**Searching among crystals that contain calcium for a crystal with a chosen effective hole mass**

The aim is to find which of 12 crystals that contain calcium has an effective hole mass of 0.53 mₑ, within 0.06 mₑ, calculating one candidate at a time with PBEsol in VASP. Each candidate's minimum direct gap, taken from earlier calculations, appears in the following table.

```
candidate   structure  minimum direct gap (eV)
Ca4P2O         I4/mmm                    1.378
Ca2GeO4        I4/mmm                    3.746
Ca2SiGeN4         I-4                    3.665
CaCdF4         P4/mmm                    4.284
CaZn3O4         I-42m                    1.451
Ca2GeO4        P2_1/c                    3.968
Ca8Sb4H2O      I4/mmm                    0.767
CaHfS3           P3m1                    1.437
Ca5Se4O        I4/mmm                    1.661
CaBe2As2        P-3m1                    1.321
SrCaTiSnO6       Pmmm                    3.039
CaHf2PbO6        Pmm2                    3.251
```

The choice of candidates draws on earlier results for crystals that contain calcium, in which those with a larger minimum direct gap mostly show a larger effective hole mass.

Starting with CaCdF4, the calculation gives 1.96 mₑ.

Since the result is above the target, CaHf2PbO6 is chosen next for its smaller minimum direct gap of 3.251 eV. Its result is 1.02 mₑ.

Joining the last two results by a straight line gives a minimum direct gap of about 2.713 eV. SrCaTiSnO6, with 3.039 eV, is nearest among those left and yields 1.09 mₑ.

Against the rule of thumb, SrCaTiSnO6 lands further from the target, which shows that minimum direct gap alone does not decide. The search continues. Since the result is too high, CaZn3O4 is chosen next for its smaller minimum direct gap of 1.451 eV, and it gives 1.06 mₑ.

Too high. Next is CaBe2As2, whose minimum direct gap of 1.321 eV is smaller, with a result of 0.21 mₑ.

Since the result is too low, CaHfS3 is chosen next for its larger minimum direct gap of 1.437 eV, and it gives 0.57 mₑ.

With this result the crystal that was looked for has been found.